Using VASP 6.6.1 at the rev-vdW-DF2 level, I search 11 crystals that contain molybdenum for a formation energy of -0.8852 eV/atom, with a tolerance of 0.0300 eV/atom, calculating one candidate at a time.

For each candidate, earlier calculations provide the volume per atom, which I list below.

```
candidate,structure,volume per atom (Å³)
TaNb2MoSe8,Pmm2,21.665
Mo2Te3Se,Pmm2,24.189
Mo3SnSe8,Pmm2,21.975
Ti2VMoSe8,P2/m,20.579
MoTe2,Pa-3,25.343
WMoTeS3,P3m1,19.558
TiTaMo2Te8,Pmm2,26.161
W3MoO8,Imm2,11.581
WMoSe4,Pm,20.575
NbW2Mo3Se6S6,P-62m,19.283
Zr2TiMoSe8,P2/m,22.652
```

Since earlier results for crystals that contain molybdenum mostly pair a larger volume per atom with a higher formation energy, I use the volume per atom to pick which candidate to try. WMoTeS3 is calculated first and gives -0.7549 eV/atom. Too high. A crystal with a smaller volume per atom comes next, namely NbW2Mo3Se6S6 at 19.283 Å³, which gives -0.8676 eV/atom. I therefore take this crystal as the one I was looking for, since its result meets the target within the tolerance. In total I made two runs.